Searching films that contain mercury for a given electron affinity

Which of 11 films that contain mercury has an electron affinity of 5.10 eV, within 0.04 eV? This is answered by calculating the electron affinity of one candidate at a time, with PBEsol in GPAW.

Previous calculations provide the band gap of each candidate. They are summarised in the table below.

| candidate | crystal structure | film | band gap (eV) |
|---|---|---|---|
| Zn3HgS4(010) | Cm | 5.8 Å | 2.153 |
| CdHgS2(11-20) | P3m1 | 6.2 Å | 1.670 |
| HgTe(11-20) | wurtzite | 6.9 Å | 1.178 |
| CsYHgSe3(110) | Cmcm | 4.1 Å | 1.825 |
| Hg5Te4S(100) | Imm2 | 4.5 Å | 1.332 |
| Hg3Te2Se(11-20) | P3m1 | 9.1 Å | 0.629 |
| ZnCdHgTe3(010) | Imm2 | 6.7 Å | 1.219 |
| CdHg2Te2S(010) | – | 14 Å, S at the surface | 0.208 |
| Cd3Hg3TeSe2S3(10-10) | P31m | 12.8 Å | 0.781 |
| ZnHgS2(11-20) | P3m1 | 5.9 Å | 1.847 |
| ZnHgSe2(10-10) | P6_3mc | 3.6 Å | 0.976 |

Among films that contain mercury, earlier results suggest that the electron affinity mostly falls as the band gap rises. The search uses this to choose the next candidate.

The first candidate is Hg5Te4S(100), and its electron affinity comes out as 3.79 eV. Too low, so the next choice is CdHg2Te2S(010), whose band gap is smaller (0.208 eV). The result is 5.07 eV. With this result the search is complete. It took two runs in total.